### Crystals that contain aluminium: search for a given band gap

To find which of 14 crystals that contain aluminium reaches a band gap of 2.27 eV within 0.20 eV, we ran r2SCAN calculations in VASP 6.6.1, one candidate at a time. The structures used here had been relaxed beforehand with PBEsol. The table below gives the known mean atomic mass of each candidate.

| candidate | mean atomic mass (u) |
|---|---|
| ScAlGa3InN6 (Cm) | 40 |
| LaLuAl2O6 (I-42m) | 46 |
| AlGa2N3 (P-3m1) | 35 |
| Al3Cu4 (C2/m) | 48 |
| Zn2Al2O5 (P6_3/mmc) | 29 |
| Al2B3As5 (R3m) | 46 |
| TaAlO4 (C2/m) | 45 |
| Al3In2Sb2As3 (Cm) | 78 |
| AlNi2Cu2 (R-3m) | 54 |
| AlCdS2F (P4/mmm) | 45 |
| AlWN2 (P3m1) | 60 |
| Al2GaBSb4 (P3m1) | 78 |
| Al2GaInP4 (R3m) | 45 |
| AlGaAsN (Pmm2) | 46 |

Earlier results had shown that, for crystals that contain aluminium, the mean atomic mass and band gap mostly move in opposite directions, a higher mean atomic mass going with a smaller band gap. This informed the choice.

A first calculation for AlWN2 gave 0.00 eV. The value was below the target. We moved to a lower mean atomic mass and took ScAlGa3InN6 (40 u), which gave 2.10 eV. This was the crystal we were looking for, so the search ended after two runs.